The effective hole mass of Sb2S3 (single layer) as a function of biaxial strain in its plane

Using optB88-vdW in CP2K, we looked for the biaxial strain in its plane at which the effective hole mass of Sb2S3 (single layer) comes to 1.693 mₑ, allowing a deviation of 0.030 mₑ. We took structures that had already been relaxed with PBEsol. Calculations are available only at -1.5, -0.75, 0, +0.75 and +1.5 %, so the answer is limited to these settings.

The search began at +1.5 %, where the value is 1.967 mₑ.

With the first run at an extreme setting giving too high a value, there was only one way to go, and +0.75 % was run next, giving 1.706 mₑ. This lies within the tolerance around the target of 1.693 mₑ, so the search ends after two runs.